Control of the mean nearest-neighbour distance of Fe2CoNi (Pmmm) by strain along [010] under uniaxial stress

This search seeks the strain along [010] under uniaxial stress at which the mean nearest-neighbour distance of Fe2CoNi (Pmmm) equals 2.519 Å within 0.001 Å, computed with EAM in LAMMPS. The accessible settings are restricted to -1, -0.5, 0 and +0.5 %.

Starting at −0.5 % gives 2.515 Å.

A second point is needed, as the value is too low and its trend unknown. At −1 %, it is 2.519 Å.

This is within tolerance, and the search ends.